The search concerns 13 crystals that contain lanthanum. The aim is to find one with a formation energy of -1.493 eV/atom ± 0.100 eV/atom, calculating the candidates one at a time with r2SCAN in VASP. The table lists the volume per atom of each candidate, taken from earlier calculations.

```
candidate     structure  volume per atom (Å³)
NaLaZrHfO6           Cm                 13.33
La2AsN             Imma                 24.14
La3TiAl2O9         Cmmm                 11.33
LaYCu2Te2O2        P4mm                 19.55
NaLaZr2O6          Imm2                 13.53
LaTiFePbO6        F-43m                 12.16
La2Zr2O7          Fd-3m                 14.36
LaInCu2Te2O2       P4mm                 19.69
La2ZrS2N2         P-6m2                 20.60
LaLuO3             Pnma                 14.69
BaNaLaTeO6        F-43m                 13.64
CsKLaAgCl6        F-43m                 32.54
La2PN            P4/nmm                 24.21
```

Earlier results for crystals that contain lanthanum show that those with a larger volume per atom mostly have a higher formation energy. This guides the choice. The calculation for La2ZrS2N2, the first candidate, yields -1.669 eV/atom. The value lies below the target. Next comes La2AsN, which has a larger volume per atom, namely 24.14 Å³, and gives -1.444 eV/atom. This crystal is the one sought, and the search ends.